Among 10 crystals of three elements, the workflow seeks one with a band gap within 0.05 eV of 0.39 eV, calculating the band gap with vdW-DF2 in VASP for one candidate at a time. Structure relaxation was done separately, with HSE06.

The mean atomic mass is available for all candidates beforehand:

```
candidate        mean atomic mass (u)
SrNiO2 (Cmcm)                    44.6
Ga2GeTe (I-42d)                  84.9
CaNiO2 (Cmcm)                    32.7
Sr2NF (Fd-3m)                    52.1
AlAgO2 (R-3m)                    41.7
GaAgO2 (R-3m)                    52.4
BaNiO2 (Cmcm)                    57.0
NiPbO2 (Cmcm)                    74.5
AuSbTe (C2/c)                   148.8
CaMoO4 (I4_1/a)                  33.3
```

For crystals of three elements, the band gap is mostly smaller where the mean atomic mass is higher, according to earlier results. The next candidate is chosen on this basis.

The search starts with BaNiO2, whose band gap comes out as 0.64 eV. Next, with a higher mean atomic mass: Ga2GeTe (84.9 u), giving 0.00 eV. Linear estimate: mean atomic mass of about 67.9 u. Nearest remaining candidate: NiPbO2 (74.5 u), giving 0.36 eV. This crystal is the one sought, and the search ends.